The search covers 11 crystals that contain germanium and looks for an effective hole mass of 2.361 mₑ, allowing 0.090 mₑ. Candidates are calculated singly with PBE, using SIESTA. A prior relaxation with LDA provided the crystal structures on which these calculations are based. Earlier calculations already provide the band gap for every candidate, and these values are collected in the following table.

```
candidate	structure	band gap (eV)
NbAlSiGeO8	I-4m2	3.4
ZrTi2GeO8	Cm	2.6
HfSi4GeN8	Pm	2.9
ZrHfSiGeO8	P-1	1.5
TiGe3C4	P3m1	1.1
SiGeSnN4	P2_1/m	1.9
LaNbSiGeO8	I-4m2	2.6
HfSiGePbO8	P-1	1.3
LuNbSiGeO8	I-4m2	3.0
Ge2SnTe2Se	P3m1	0.3
YNbSiGeO8	I-4m2	3.0
```

For crystals that contain germanium, a larger band gap has mostly been found together with a larger effective hole mass in earlier results. The search uses this to decide which candidate to calculate next.

The first calculation, for HfSiGePbO8, yields 1.707 mₑ. This is too low, so the next candidate should have a larger band gap. The choice is SiGeSnN4, whose band gap is 1.9 eV, and it gives 1.493 mₑ. Against the rule of thumb, the result for SiGeSnN4 lies further from the target than before, so the band gap does not account for everything. The search proceeds. With the last result too low, ZrTi2GeO8 is chosen next for its larger band gap of 2.6 eV. Its calculation gives 2.378 mₑ. Since the result lies within the tolerance around the target of 2.361 mₑ, this crystal is the one sought, and the search is complete.